This section searches for the share of La replaced by Y that gives KLaTe2 (R-3m) a mean nearest-neighbour distance of 3.1999 Å, within 0.0060 Å, using PBEsol in VASP. Runs are limited to 0, 33.3, 66.7 and 100 %, and no other setting can be chosen.

The search begins with a run at 100 %, which gives 3.1697 Å. Since the first run already sat at one end of the range and fell short, the search can only continue in one direction. The next run uses 66.7 % and returns 3.1787 Å. The result moved toward the target without reaching it, so the next run goes further, to 33.3 %, and gives 3.2034 Å. Since this is close enough to 3.1999 Å, within the tolerance, no further runs are needed. The search took three runs in total.

The table below lists every run described above, in the order in which it was made.

| share replaced (%) | mean nearest-neighbour distance (Å) |
|---|---|
| 100 | 3.1697 |
| 66.7 | 3.1787 |
| 33.3 | 3.2034 |